# Screening crystals that contain niobium for minimum direct gap

Problem: find one of 8 crystals that contain niobium with a minimum direct gap of 2.76 eV, allowing 0.10 eV. Calculations use optB88-vdW in CP2K, one candidate at a time. The mean atomic mass is already known for each candidate:

| candidate | mean atomic mass (u) |
|---|---|
| Nb2O5 (Pmmn) | 38 |
| KNbO3 (Amm2) | 36 |
| Nb2Pd3Te8 (Pbam) | 117 |
| Li3NbS4 (P-43m) | 30 |
| NbAlTe4 (I222) | 105 |
| RbNbO3 (Amm2) | 45 |
| Nb2Pd3Se8 (Pbam) | 87 |
| LiNbO3 (R-3) | 30 |

For crystals that contain niobium, earlier results indicate that the minimum direct gap is mostly smaller where the mean atomic mass is higher. The choice of candidates follows this trend.

For NbAlTe4, the first candidate, the calculation gives 0.57 eV. The result is below target, so a lower mean atomic mass is called for. Nb2O5 has 38 u and comes out at 2.83 eV. This is the required crystal. The search took two runs.